# Finding the biaxial strain in the (11-20) plane that gives Zr3HfMo2N6 (P-3m1) the right strain normal to the plane

The aim here is to find the biaxial strain in the (11-20) plane at which the strain normal to the plane of Zr3HfMo2N6 (P-3m1) reaches 0.832 %, within 0.080 %. Calculations with PET-MAD-S 1.6 in UPET 0.3.1 provide the answer. Because runs can only be performed at -1, -0.5, +0.5 and +1 %, the question comes down to choosing among these settings.

A first calculation at -0.5 % yields 0.424 %.

So far the result is too low. Physics offers a guide here: a crystal that is stretched in a plane usually gets thinner across it. Following that hint, the next run uses -1 % and yields 0.848 %.

This is within the tolerance of the target value, so no further runs are needed.